**Which of the crystals that contain indium has the wanted longitudinal speed of sound**

Among 15 crystals that contain indium, the aim is one with a longitudinal speed of sound of 4.574 km/s, within 0.100 km/s. Candidates are calculated one after another with PET-OMAD-S in UPET. The mean nearest-neighbour distance for each candidate, from earlier calculations:

| candidate | structure | mean nearest-neighbour distance (Å) |
|---|---|---|
| In2Si2O7 | C2/m | 1.72 |
| Ga2In2AsN3 | R3m | 2.06 |
| Ga2InCu3O6 | C2/m | 1.89 |
| InPt3 | Cu3Au type | 2.82 |
| HfInCu2 | Heusler | 2.74 |
| K2NaInF6 | Fm-3m | 2.28 |
| Al2Ga3InSb6 | P31m | 2.66 |
| ScTaIn2As2 | F222 | 2.79 |
| CsInS2 | R-3m | 2.85 |
| InBSbN | P3m1 | 1.89 |
| GaIn3Sb4 | R3m | 2.75 |
| AlIn3P4 | P-43m | 2.45 |
| In2AsP | Imma | 2.74 |
| Al3InHg2Se8 | C2 | 2.46 |
| InAg2Au | P-3m1 | 2.88 |

Earlier results for crystals that contain indium show that those with a larger mean nearest-neighbour distance mostly have a lower longitudinal speed of sound. I used this to choose the candidates.

I started with Ga2In2AsN3. Its longitudinal speed of sound comes out as 5.103 km/s. Too high. I moved to a larger mean nearest-neighbour distance with K2NaInF6 (2.28 Å), which gives 4.475 km/s. That meets the target of 4.574 km/s, and the search stops after two runs.